We look for the biaxial strain in the (0001) plane that brings the volume per atom of Bi (R-3m) to 34.87 Å³, allowing a deviation of 0.03 Å³. Each run uses PBEsol in VASP 6.6.1. Keep in mind that the crystal can be computed at -0.75, 0, +0.75 and +1.5 % only.

We start at 0 %. The result is 34.43 Å³. It is known that stretching a crystal usually gives it more volume. Since the value so far is too low, this points the search toward +1.5 %, and that setting gives 34.86 Å³. This meets the target of 34.87 Å³ within the tolerance, and the search ends.